The aim is to find the strain along [010] under uniaxial stress at which the density of KHf2BiO6 (Pmm2) reaches 8.352 g/cm³, within 0.010 g/cm³. Calculations with SCAN in VASP 6.6.1 answer this. The calculations are available only at the following settings: -3, -1.5, 0, +1.5 and +3 %.

The initial setting is 0 %. It gives 8.404 g/cm³. The value obtained so far was too high. It is known that stretching a crystal usually lowers its density. The next run therefore used +1.5 %, on the side this points to. It gave 8.347 g/cm³. This value is within the tolerance. The search ends after two runs.